The target is a density of 13.318 g/cm³ for WMo2 (CdI2 type), with a tolerance of 0.010 g/cm³, and the setting to be varied is the biaxial strain in the (0001) plane. The calculations are done with PBEsol in VASP. The calculations are possible at the settings -1, -0.5, 0, +0.5 and +1 % and at no others.

The initial run is made at +1 % and gives 13.287 g/cm³. Stretching a crystal usually lowers its density, as is known from physics. With the current value too low, this fixes the side on which the next setting lies, and +0.5 % was therefore run. Its result was 13.359 g/cm³. The search ends without a setting that meets the target of 13.318 g/cm³. It lies between the results of +0.5 % and +1 %, two neighbouring settings, and neither is close enough. The nearer one is +1 %, which gives 13.287 g/cm³. Joining the two results by a straight line, one would expect to reach the target at about +0.78 %.